# Finding a crystal with a target minimum direct gap among crystals with the rock-salt structure

The task is to find a minimum direct gap of 2.217 eV, within 0.040 eV, among 8 crystals with the rock-salt structure. Candidates are calculated one at a time using PW91 in FLEUR MaX-R8.1. Before these calculations, all structures were relaxed with a different method, r2SCAN.

The mean atomic masses of the candidates, known in advance, are:

```
candidate	mean atomic mass (u)
SrSe	83
BaS	85
BaSe	108
AgCl	72
BaTe	132
PbSe	143
MgS	28
BaO	77
```

Earlier results for crystals with the rock-salt structure show that those with a higher mean atomic mass mostly have a smaller minimum direct gap. This guides the choice of candidates.

We begin with BaS, which gives 2.359 eV. The result exceeds the target. We move to a higher mean atomic mass and take BaSe (108 u), which yields 2.234 eV. With this, the crystal that was looked for is found.